### Tuning the transverse strain of BeTe (zinc blende) through the strain along [111] under uniaxial stress

Using the chgnet package with CHGNet 0.3.0+D3(BJ), runs at several settings were made to find the strain along [111] under uniaxial stress at which the transverse strain of BeTe (zinc blende) is -0.189 %, within 0.040 %. Only the settings -1, -0.5, +0.5 and +1 % were available for the runs.

I started with a run at -1 %, which gives 0.396 %. Physics gives a clear hint here: a crystal that is stretched in one direction usually shrinks across it. With the value too high, the next setting to try was +0.5 %, and it produced -0.205 %. This meets the target of -0.189 % within the tolerance, which brought the search to an end. By interpolating between the runs, exactly -0.189 % would correspond to a setting of about +0.460 %.